### Reaching a chosen band gap in ZnO (wurtzite) by adjusting share of Zn replaced by Mg

At which share of Zn replaced by Mg does the band gap of ZnO (wurtzite) reach 1.9 eV, within 0.1 eV? To answer this, calculations with PBE in Quantum ESPRESSO are run at several settings. The settings available for the runs are limited to 0, 25, 50, 75 and 100 %.

A first calculation at 75 % returns 2.5 eV. So far the value is above the target. To learn which way to go, we make a second run at 50 %, and it returns 1.9 eV. This lies within the tolerance of the target, so the search ends here.